I am looking for a crystal among 9 crystals of space group I4_1md whose minimum direct gap is 2.4 eV, give or take 0.1 eV. Each candidate is calculated separately with HSE06@PBE in GPAW. The crystal structures were relaxed beforehand with r2SCAN.

For each candidate I already have the mean atomic mass:

```
candidate  mean atomic mass (u)
TaRhO4                    57.98
Ga2TeS2                   66.23
TaAlO4                    45.32
In2TeS2                   84.27
SiGeO4                    27.45
Al2TeS2                   49.14
HfSnO4                    60.20
NbN                       53.46
SnSiO4                    35.13
```

Earlier results for crystals of space group I4_1md show that those with a higher mean atomic mass mostly have a smaller minimum direct gap. This relation guides the choice among the candidates. The first calculation, for Al2TeS2, gives a minimum direct gap of 3.7 eV. Above the target, so next comes Ga2TeS2, whose mean atomic mass is higher at 66.23 u. It gives 3.1 eV. That is too high, so the next candidate should have a higher mean atomic mass. I chose In2TeS2, whose mean atomic mass is 84.27 u. It gives 2.4 eV. In2TeS2 reaches 2.4 eV, close enough to 2.4 eV, and ends the search.